# Which of the crystals of space group P4/mmm has the wanted maximum zone-centre phonon frequency without LO shift

Goal: a maximum zone-centre phonon frequency without LO shift of 192.1 cm⁻¹, to within 3.0 cm⁻¹. The candidates are 10 crystals of space group P4/mmm. EAM calculations in LAMMPS 22 Jul 2025 are run for one at a time. We start from earlier calculations. They give the following mean nearest-neighbour distance for the candidates.

```
candidate  mean nearest-neighbour distance (Å)
FeCo2Pt                                   2.56
FeCo2Pd                                   2.59
ZrAg5                                     2.90
FeCo2Ni                                   2.51
FeNi5Pt2                                  2.53
CuAgPt2                                   2.69
FeCoPd2                                   2.64
Fe8Co7Pt                                  2.45
AlCuPt6                                   2.71
TiAlCu2                                   2.69
```

For crystals of space group P4/mmm, earlier results help. When the mean nearest-neighbour distance is larger, the maximum zone-centre phonon frequency without LO shift is mostly lower. The choice follows this trend.

First up: FeCo2Pd, with a maximum zone-centre phonon frequency without LO shift of 268.1 cm⁻¹. Above target, so the search turns to a larger mean nearest-neighbour distance. ZrAg5 has 2.90 Å and gives 191.4 cm⁻¹. It meets the tolerance. This crystal is the answer, found after two runs.